**Finding a crystal with a target minimum optical phonon frequency among crystals with the cubic Laves structure**

We searched 9 crystals with the cubic Laves structure for one with a minimum optical phonon frequency of 128 cm⁻¹, to within 4 cm⁻¹. Candidates were calculated one after the other with EAM in LAMMPS 22 Jul 2025.

Earlier calculations give the volume per atom of every candidate. These values are collected in the table below.

| candidate | volume per atom (Å³) |
|---|---|
| Au2Pb | 21.1 |
| ZrFe2 | 13.7 |
| Cu2Au | 13.6 |
| ZrW2 | 18.5 |
| ZrMo2 | 18.1 |
| TaFe2 | 13.0 |
| MgAg2 | 19.5 |
| TiMo2 | 17.6 |
| ZrCo2 | 13.9 |

In earlier results for crystals with the cubic Laves structure, the volume per atom and the minimum optical phonon frequency mostly move in opposite directions, so that a larger volume per atom goes with a lower minimum optical phonon frequency. We use this to pick candidates. We started with Au2Pb, which gives 46 cm⁻¹. The value lies below the target. A crystal with a smaller volume per atom is therefore next: TiMo2, whose volume per atom is 17.6 Å³. It gives 88 cm⁻¹. From the last two results, a straight line suggests a volume per atom of about 14.3 Å³. The nearest candidate still available is ZrCo2, with 13.9 Å³, and its result is 105 cm⁻¹. Since the result is too low, we moved to a smaller volume per atom and calculated TaFe2 (13.0 Å³), obtaining 129 cm⁻¹. This crystal therefore meets the requirement, and no further candidates need to be calculated.